We want to find the strain along [001] under uniaxial stress at which the mean nearest-neighbour distance of ZrHfCN (P2/m) reaches 2.2837 Å, within 0.0008 Å. We answer this with calculations using optB86b-vdW in VASP. Only the following settings are possible for the runs: -1.5, -1, -0.5 and 0 %.

We begin with a run at 0 %. It gives 2.2989 Å. The result was too high, so the setting had to change. From physics, stretching a crystal usually moves its atoms apart. This points to -0.5 %, which gave 2.2949 Å. A linear estimate from the last two runs gives about -1.90 %. The closest setting we have is -1.5 %. The run there gives 2.2839 Å. This result is within the tolerance. The search took three runs in total.